Using UPET with PET-MAD-S 1.6, we calculate the elastic constant C11 of one candidate at a time until one of the 12 crystals of space group P-4m2 that contain sulfur comes within 2.00 GPa of 103.29 GPa. The table below lists the mean nearest-neighbour distance of each candidate, taken from earlier calculations.

```
candidate  mean nearest-neighbour distance (Å)
Hg4Te3S                                   2.76
Cd6Te5S                                   2.77
Hg6Te5S                                   2.79
Mg4Te3S                                   2.68
Cd4TeSeS2                                 2.61
Zn6Te5S                                   2.58
HfSnS4                                    2.49
CuInS2                                    2.36
ZrSnS4                                    2.50
BeHgS2                                    2.25
CdZnS2                                    2.40
MgHgS2                                    2.48
```

We can use what is known about crystals of space group P-4m2 that contain sulfur. In earlier results, those with a larger mean nearest-neighbour distance mostly had a lower elastic constant C11, and we choose the next candidate accordingly.

We begin with HfSnS4, which gives 66.00 GPa.

We fell short, so next comes BeHgS2, whose mean nearest-neighbour distance of 2.25 Å is smaller. Its result is 122.84 GPa.

Fitting a straight line through the last two points, we aim for a mean nearest-neighbour distance of about 2.33 Å. That leads us to CuInS2 (2.36 Å), which gives 117.51 GPa.

That is too high, so we turn to a crystal with a larger mean nearest-neighbour distance: MgHgS2, with 2.48 Å. It gives 85.54 GPa.

A linear estimate from the last two results points to a mean nearest-neighbour distance near 2.41 Å. The closest remaining candidate is CdZnS2 (2.40 Å), which gives 103.17 GPa.

This crystal is the one we were looking for, since its result lies within the tolerance of the target.